**GaP (wurtzite): adjusting the thickness of a film with (11-20) faces to set the ionisation energy**

To find the thickness of a film with (11-20) faces at which GaP (wurtzite) has an ionisation energy of 5.505 eV (within 0.020 eV), I ran RPBE+D3 calculations in GPAW. Before these calculations, the structures had been relaxed with PBEsol. We can run the calculations at 3.8, 7.7, 11.5 and 15.3 Å and at no other setting.

Starting at 3.8 Å, the result is 5.741 eV. The first result, taken at the outermost setting, exceeded the target. The search can only move one way from there, so 11.5 Å followed, giving 5.354 eV. The target is bracketed by 3.8 Å and 11.5 Å. A run at 7.7 Å, in between, gives 5.502 eV. The value is acceptably close to 5.505 eV, so no further runs are needed.